### Selecting one of the crystals of space group Fm-3m by its net spin moment per atom

The aim is to find, among 9 crystals of space group Fm-3m, a crystal whose net spin moment per atom is 1.035 μB within 0.020 μB. Each candidate is calculated in turn with LDA in GPAW. The table below gives the volume per atom of each candidate. All values come from earlier calculations.

\begin{tabular}{lr}
\hline
candidate & volume per atom (Å³) \\
\hline
Sr2TiMnS6 & 19.33 \\
Sr2TiMnO6 & 10.92 \\
Cs2TlNiF6 & 16.49 \\
FeNi3 & 10.32 \\
FeCoPb2O6 & 10.60 \\
Sr2FeCoO6 & 10.44 \\
CoW3 & 14.14 \\
Sr2TiMnSe6 & 22.71 \\
Mn6GaInC2 & 10.76 \\
\hline
\end{tabular}

Earlier results are available for crystals of space group Fm-3m. They show that the net spin moment per atom mostly falls as the volume per atom rises, so a larger volume per atom points to a smaller net spin moment per atom. This guides the selection.

Candidate 1 is Sr2TiMnSe6. Its net spin moment per atom is 0.315 μB. The value lies below the target. The next choice is Mn6GaInC2, with a smaller volume per atom of 10.76 Å³. It gives 0.744 μB. Too low a result calls for a smaller volume per atom. The candidate FeNi3, at 10.32 Å³, gives 1.037 μB. The result agrees with the target of 1.035 μB within the tolerance. This crystal is the one looked for.